Dependence of the change in volume per atom of Na (bcc) on pressure

Target: a change in volume per atom of -16.416 % for Na (bcc), to within 1.000 %. Variable: pressure. Calculations: PBEsol, VASP. Calculations are available only at 2, 4, 6 and 8 GPa.

The first run, at 4 GPa, gives -24.774 %. The value falls short of the target. One run does not show which way to go, so the next is at 6 GPa, giving -30.559 %. The straight line through the previous two results meets the target at roughly 1.1 GPa, so the next run is at 2 GPa, the closest setting available. It gives -15.954 %. This satisfies the tolerance for the target value -16.416 %, and the search ends after three runs.